At which pressure does the mean nearest-neighbour distance of SnC (P6_3mc) reach 2.123 Å, within 0.003 Å? We answer this with PBEsol calculations in GPAW 26.7.0. You can only run the calculation at the following settings: 0, 4, 8, 12 and 16 GPa.

At 4 GPa, the first calculation gives 2.155 Å. So far the value is too high. Since pressure usually brings the atoms closer together, the next run uses 8 GPa, which gives 2.137 Å. Drawing a straight line through the last two results, we expect the target at about 11.1 GPa. We run at the closest available setting, 12 GPa, and get 2.122 Å. This is within the tolerance, so the search ends here.

Here are all of these runs together, in the order we carried them out.

| pressure (GPa) | mean nearest-neighbour distance (Å) |
|---|---|
| 4 | 2.155 |
| 8 | 2.137 |
| 12 | 2.122 |